This search goes through 11 crystals of space group I4/mmm that contain oxygen until one reaches a minimum direct gap of 6.26 eV within 0.20 eV. Calculations use GLLB-SC in GPAW, one candidate at a time. Before these calculations, all structures had been relaxed with r2SCAN.

The mean atomic mass of each candidate is already known:

| candidate | mean atomic mass (u) |
|---|---|
| SiO2 | 20.03 |
| Cs2HgO2 | 99.68 |
| Sr2ZrO4 | 47.21 |
| Sr2PbO4 | 63.78 |
| RbAgO | 69.78 |
| Ba2GeO4 | 58.76 |
| Ba2PbO4 | 77.98 |
| K4Br2O | 47.46 |
| Na2HgO2 | 55.71 |
| BaO2 | 56.44 |
| Sr2SiO4 | 38.19 |

In earlier results for crystals of space group I4/mmm that contain oxygen, the minimum direct gap is mostly smaller where the mean atomic mass is higher. The search relies on this within these crystals. We start with Sr2SiO4. Its minimum direct gap comes out as 8.20 eV. The result is above the target. We move to a higher mean atomic mass and try BaO2 (56.44 u), which gives 5.51 eV. Joining the last two results by a straight line gives a mean atomic mass of about 51.35 u. K4Br2O, with 47.46 u, is nearest among those left and yields 4.38 eV. Contrary to the rule of thumb, K4Br2O moved the result away from the target. The mean atomic mass alone does not decide. Since the value is too low, we choose Sr2ZrO4, whose mean atomic mass is lower at 47.21 u. The result is 6.29 eV. The search therefore ends here, with this crystal as the one sought.